Which of 11 crystals of space group I4/mmm has a maximum zone-centre phonon frequency without LO shift of 450 cm⁻¹, within 20 cm⁻¹? The maximum zone-centre phonon frequency without LO shift is calculated with MACE-MPA-0 in MACE, one candidate at a time. The table gives the mean nearest-neighbour distance of the candidates, known from earlier calculations.

| candidate | mean nearest-neighbour distance (Å) |
|---|---|
| Zr3Hf2N5 | 2.2652 |
| Zr2HfS6 | 2.7016 |
| TiGe2O6 | 2.0826 |
| NiCu2Ru | 2.5698 |
| HfAl8Co4 | 2.5227 |
| Hf2W3N5 | 2.1690 |
| NiAg3 | 2.8370 |
| Zn2SiO4 | 1.8165 |
| Nb2S5 | 2.3522 |
| HfNb3N4 | 2.2232 |
| La2P | 3.0452 |

Earlier results for crystals of space group I4/mmm show that those with a larger mean nearest-neighbour distance mostly have a lower maximum zone-centre phonon frequency without LO shift. This guides the choice among the candidates. The calculation for Zn2SiO4 comes first and yields 819 cm⁻¹. This is too high, so the next candidate has a larger mean nearest-neighbour distance: HfAl8Co4, at 2.5227 Å. It gives 412 cm⁻¹. A straight line through the two latest results gives about 2.4568 Å for the mean nearest-neighbour distance. The nearest candidate left, Nb2S5 at 2.3522 Å, gives 442 cm⁻¹. Nb2S5 meets the target with 442 cm⁻¹, after three runs.